# Finding the strain along [100] under uniaxial stress that sets the band gap of ScAlIn4N6 (Cm)

We look for the strain along [100] under uniaxial stress at which ScAlIn4N6 (Cm) has a band gap of 0.70 eV. A deviation of up to 0.01 eV is accepted. Each run is a PBE calculation with VASP. The list of possible settings is fixed: -2, -1, 0, +1 and +2 %. Runs at other settings are not possible.

The search begins at 0 %, with a result of 0.74 eV. We are above the target. With one point the direction is unclear, so the next run is at -1 %. It yields 0.78 eV. The last two runs suggest, by a straight line, a setting of about +1.0 %. The closest we can use is +1 %. It gives 0.70 eV. That is within the tolerance of the target. The search ends here.